We determine at what share of Ga replaced by Al the density of GaAs (zinc blende) comes to 4.9 g/cm³ within a tolerance of 0.1 g/cm³. The calculations are carried out with PBEsol in the unnamed code. Runs are available at 0, 25, 50, 75 and 100 % and at no other setting.

At 100 %, the starting point of the search, the result is 3.7 g/cm³.

With the first run placed at the outermost setting and its result below the target, every remaining candidate lies on one side. The next step is 75 %, and it gives 4.1 g/cm³.

From a straight line through the last two points, the target should lie at about 25 %. The closest setting that can be used is 25 %, which yields 4.9 g/cm³.

That is close enough to the target, so the search stops at this point, having taken three runs.